Which of 8 crystals of space group P6_3mc has an elastic constant C13 of 26.99 GPa, to within 3.00 GPa, is determined by calculating one candidate after another with SevenNet-0 in SevenNet 0.13.0.

Values of volume per atom from earlier calculations are given below for all candidates.

| candidate | volume per atom (Å³) |
|---|---|
| CaIn2SbP | 29.3 |
| CaInAsO | 22.2 |
| ScNbInC | 17.0 |
| YNbInC | 18.6 |
| LaNbInC | 19.7 |
| CaHgSO | 20.5 |
| LiRuN | 12.7 |
| MgAuSn | 22.9 |

Candidates were chosen with reference to earlier results for crystals of space group P6_3mc, which show that a larger volume per atom mostly goes with a lower elastic constant C13.

For YNbInC, the first candidate, the elastic constant C13 is calculated to be 92.21 GPa.

With the result above the target, CaIn2SbP is selected next for its larger volume per atom of 29.3 Å³. This yields 27.77 GPa.

As this value lies within the tolerance of the target, the search among the crystals was concluded with this candidate.